Finding the biaxial strain in its plane that gives Zr4Se3S5 (single layer) a wanted minimum direct gap

Question: what biaxial strain in its plane gives Zr4Se3S5 (single layer) a minimum direct gap of 1.85 eV, within 0.02 eV? Runs at several settings with HSE06@PBE in GPAW answer it. All structures used here come from an earlier relaxation with PBEsol. The calculations are limited to 0, +0.8, +1.6 and +3.2 %, and no other settings are possible.

At 0 % the result is 1.64 eV. First run: extreme setting, value too low. Only the settings on one side remain, so +0.8 % comes next. Result: 1.75 eV.

Drawing a straight line through the last two points puts the target near +1.53 %. We run at +1.6 %, the closest setting, and get 1.86 eV. With this, the target 1.85 eV is met within the tolerance. The search is complete.